Question: which of the 14 point defects in crystals that contain oxygen reaches a change in volume per atom of 5.649 %, within 0.300 %? It is answered by calculating one candidate at a time with r2SCANh in the unnamed plane-wave code. From earlier calculations, the candidates have the distances to the site's neighbours shown in the table.

| candidate | crystal structure | defect | mean distance to neighbours (Å) |
|---|---|---|---|
| SiO2 | I-42d | 12.5% Fe | 1.76 |
| Si2N2O | Cmc2_1 | W-doped, cell of 60 atoms | 1.94 |
| HfO2 | P4_2/nmc | Te-doped, cell of 48 atoms | 2.14 |
| Ca2SnO4 | Pbam | P-doped, cell of 28 atoms | 2.60 |
| TaNO | C2/m | Pb-doped, cell of 48 atoms | 2.26 |
| PbO2 | Pbcn | N-doped, cell of 24 atoms | 2.22 |
| Sr3SiO | Pnma | S-doped, cell of 40 atoms | 2.80 |
| Mg2VO3 | Immm | S-doped, cell of 36 atoms | 2.30 |
| BaTiO3 | P4mm | Ge-doped, cell of 30 atoms | 2.41 |
| GeNi2O4 | spinel | Br-doped, cell of 28 atoms | 2.37 |
| ZnAg2SiO4 | Pc | Hg-doped, cell of 32 atoms | 2.22 |
| SrTiO3 | I4/mcm | Ba-doped, cell of 40 atoms | 2.33 |
| ScTaO4 | P2/c | 25% Ir | 1.97 |
| Sc2Ge2O7 | C2/m | P-doped, cell of 33 atoms | 2.14 |

Guide for the choice: in earlier results for point defects in crystals that contain oxygen, the change in volume per atom is mostly larger where the distance to the site's neighbours is larger.

Candidate one, SiO2 with 12.5% Fe, has a change in volume per atom of 0.538 %. That is too low, so a crystal with a larger distance to the site's neighbours comes next: N-doped PbO2, with a distance to the site's neighbours of 2.22 Å. It gives 1.278 %. Below the target: a larger distance to the site's neighbours is needed, and P-doped Ca2SnO4, at 2.60 Å, gives 5.526 %. Match found. The search is complete after three runs.